**Search among films that contain sulfur for a chosen ionisation energy**

This entry searches 11 films that contain sulfur for an ionisation energy of 6.31 eV, within 0.10 eV. Each candidate is calculated in turn with WC in Quantum ESPRESSO 7.5. Structures were relaxed beforehand with PBE.

The band gaps of the candidates come from earlier calculations. They are as follows.

| candidate | crystal structure | film | band gap (eV) |
|---|---|---|---|
| SnPbTeS(010) | Cm | 8.8 Å | 0.94 |
| Pb2SeS(100) | Pmmn | 8.6 Å | 1.21 |
| Rh2S3(0001) | – | 8 Å, Rh at the surface | 0.19 |
| Y2Si2SO6(110) | – | 11 Å, S at the surface | 4.12 |
| LiGaS2(110) | I-42d | 10.0 Å | 2.64 |
| Sc2CS(11-20) | P3m1 | 5.7 Å | 1.06 |
| Lu2SO2(0001) | – | 12 Å, S at the surface | 2.25 |
| In2Rh4S9(0001) | – | 8 Å, In at the surface | 0.97 |
| Al2Rh4S9(0001) | – | 8 Å, Al at the surface | 0.79 |
| Hf2P2S(10-11) | P-3m1 | 6.2 Å | 0.51 |
| MgMnS2(010) | Cm | 7.3 Å | 0.61 |

Within films that contain sulfur, the ionisation energy is mostly higher where the band gap is larger. Earlier results show this trend. It guides which candidate comes next.

First candidate: Pb2SeS(100), with an ionisation energy of 4.71 eV. Too low. LiGaS2(110) is chosen next for its larger band gap of 2.64 eV. The result is 6.30 eV. The search ends with this crystal, after two runs. Its result is within the tolerance.